This entry records a search among 10 crystals of space group I-4 for a band gap of 3.996 eV, within 0.200 eV. I run PBEsol in SIESTA for one candidate at a time. I used structures relaxed with LDA as input for these calculations. The candidates and their mean atomic masses, which are already known:

```
candidate   mean atomic mass (u)
SiGeSn2O8                  38.84
Zr2SiGeO8                  34.26
Hf2SiGeO8                  48.81
Pd3As                      98.55
SrCaZrTiO6                 36.28
SrHfTiPbO6                 61.72
Pd3Sb                     110.25
SrZrTiPbO6                 52.99
Pd3P                       87.56
SrTiSnPbO6                 55.74
```

The choice is guided by earlier results for crystals of space group I-4, where a higher mean atomic mass has mostly come with a smaller band gap. The first candidate is SrHfTiPbO6, and its band gap comes out as 2.509 eV. The result is too low. Next is SrCaZrTiO6, whose mean atomic mass is lower at 36.28 u, and it gives 2.916 eV. That is too low, so I take a crystal with a lower mean atomic mass: Zr2SiGeO8, with 34.26 u. It gives 4.115 eV. This crystal meets the target within the tolerance, and I stopped after three runs.